To establish the biaxial strain in the (001) plane that gives Li2SiO3 (Cmc2_1) a mean nearest-neighbour distance of 1.688 Å (tolerance 0.001 Å), a series of rigid-ion Morse calculations was performed with LAMMPS 22 Jul 2025. Runs are available at -3.6, -2.4, -1.2 and 0 % and at no other settings.

An initial calculation at 0 % returned 1.706 Å. The value obtained so far was too high. Since stretching a crystal usually moves its atoms apart, the next run used −1.2 %, which gave 1.700 Å. A linear estimate based on the last two runs places the target near −3.6 %. We therefore calculated at −3.6 %, the closest available setting, and obtained 1.688 Å. With this value inside the tolerance, the search was concluded.